Identification of a crystal with a given elastic constant C44 from among crystals of space group P3m1

From 16 crystals of space group P3m1, a crystal is to be identified whose elastic constant C44 is 28 GPa, within 3 GPa. The elastic constant C44 is obtained one candidate at a time from PET-OMAD-S calculations in UPET 0.3.1.

The table below lists the mean nearest-neighbour distance of each candidate, as obtained in earlier calculations.

```
candidate   mean nearest-neighbour distance (Å)
Al5BPN5                                   1.852
Mg2TeS                                    2.533
BeGeBi2                                   2.588
MgZnTe2                                   2.673
Al2InSbAs2                                2.542
WGeC2                                     1.996
In2BSb2P                                  2.422
HfGeSnC                                   2.258
AlInAs2N4                                 2.004
TiZnN2                                    1.972
Nb6WAs5C2                                 2.456
MgCdHgSe3                                 2.607
AlGaBP3                                   2.160
InBN2                                     1.706
Al3Sb2P                                   2.512
AlIn3N4                                   2.052
```

The choice is guided by earlier results for crystals of space group P3m1: where the mean nearest-neighbour distance is larger, the elastic constant C44 mostly takes a smaller value.

1. The first crystal calculated is BeGeBi2, with a result of 17 GPa.
2. Since the value is too low, a candidate with a smaller mean nearest-neighbour distance is chosen, namely Nb6WAs5C2 (2.456 Å). The calculation gives 142 GPa.
3. As the value exceeds the target, the next candidate should have a larger mean nearest-neighbour distance. This is Al2InSbAs2, at 2.542 Å, which gives 24 GPa.
4. The last two results suggest, by a linear estimate, a mean nearest-neighbour distance of about 2.539 Å. Mg2TeS is closest among those left, at 2.533 Å. It yields 9 GPa.
5. For Mg2TeS, the result moved in the wrong direction, which shows that the mean nearest-neighbour distance is not the sole guide. The search is continued. To raise the result, the search moves to a smaller mean nearest-neighbour distance: Al3Sb2P, with 2.512 Å, gives 26 GPa.

The search is thus complete: this crystal meets the requirement within the tolerance.